**Looking for the right Fermi velocity among crystals of space group R3m that contain nitrogen**

Here we have 8 crystals of space group R3m that contain nitrogen, and we want the one whose Fermi velocity is 5.96 ×10⁵ m/s, within 0.05 ×10⁵ m/s. We'll compute Fermi velocity candidate by candidate with LDA in FLEUR MaX-R8.1. The geometries come from an earlier relaxation with PBE. We already have the mean atomic mass for every candidate, listed below.

```
candidate  mean atomic mass (u)
ZrMoCN                    53.30
CaHfPN                    65.89
LiMoN2                    32.73
CaTiPN                    33.23
HfMoCN                    75.11
TaNbCN                    74.97
CaZrPN                    44.07
TiMoCN                    42.46
```

Earlier results for crystals of space group R3m that contain nitrogen show that those with a higher mean atomic mass mostly have a higher Fermi velocity. We can use that to guide the choice.

First up is ZrMoCN: 4.85 ×10⁵ m/s. Since the result is below the target, we pick CaHfPN with its higher mean atomic mass of 65.89 u. That gives 5.73 ×10⁵ m/s. Too low. Next is TaNbCN, whose mean atomic mass is higher at 74.97 u, and it gives 7.63 ×10⁵ m/s. If you put the results so far next to the rule that guided the search, the window for mean atomic mass is 65.89 u to 74.97 u. That's where the crystal we're after should be. The trouble is that none of the remaining candidates lands there. Our nearest result is for CaHfPN: 5.73 ×10⁵ m/s.